Which of 11 crystals that contain indium has an effective hole mass of 0.13 mₑ, within 0.01 mₑ? Calculations with LDA in VASP 6.6.1 answer this, one candidate at a time. Before these calculations were made, the structures had been relaxed with a different method, PBE+D3(BJ).

Previous calculations have already established the band gap of the candidates, and these values are listed here.

```
candidate	structure	band gap (eV)
AlGaIn2TeSe3	Cm	0.462
InSe	C2/m	0.472
In2NCl	Pmn2_1	1.021
InBiSe3	R3m	0.556
AlGa9In2Se12	P31m	0.619
Al2Ga9InSe12	P31m	0.774
InS	P6_3mc	0.541
ScInSe3	P3m1	0.829
In2SeS	P-3m1	0.342
GaInSeS	P-6m2	0.401
In2SeS	P-6m2	0.333
```

The candidates are chosen with a rule drawn from earlier results for crystals that contain indium, in which those with a larger band gap have mostly shown a larger effective hole mass.

Taking ScInSe3 as the first candidate, we obtain an effective hole mass of 0.37 mₑ. As the last result is too high, we move to InSe, whose band gap is smaller at 0.472 eV, and obtain 0.21 mₑ. Being too high, this points towards a smaller band gap. The candidate In2SeS (P-3m1), with a band gap of 0.342 eV, gives 0.12 mₑ. The value lies within the tolerance, so this is the crystal the search was meant to find.